Which of the 10 elemental crystals reaches a shear modulus of 515 GPa, within 20 GPa? We answer this by calculating candidates one at a time with PBEsol in the unnamed plane-wave code. Earlier calculations already give the mean nearest-neighbour distance for every candidate. These values are collected here.

| candidate | structure | mean nearest-neighbour distance (Å) |
|---|---|---|
| Au | fcc | 2.89 |
| Ge | Ia-3 | 2.45 |
| Re | hcp | 2.73 |
| Gd | hcp | 3.51 |
| Tc | hcp | 2.69 |
| Sr | bcc | 4.05 |
| V | bcc | 2.56 |
| K | fcc | 4.65 |
| C | diamond | 1.54 |
| C | P6_3/mmc | 1.53 |

Earlier results for elemental crystals show that those with a larger mean nearest-neighbour distance mostly have a lower shear modulus. We use this to guide the choice of candidates.

The first candidate is Gd, and its shear modulus comes out as 24 GPa.

That is too low, so the next candidate should have a smaller mean nearest-neighbour distance. We chose C (P6_3/mmc), whose mean nearest-neighbour distance is 1.53 Å, and it gives 533 GPa.

The result lies close enough to 515 GPa, which makes this crystal the one we wanted. The search ended after two runs.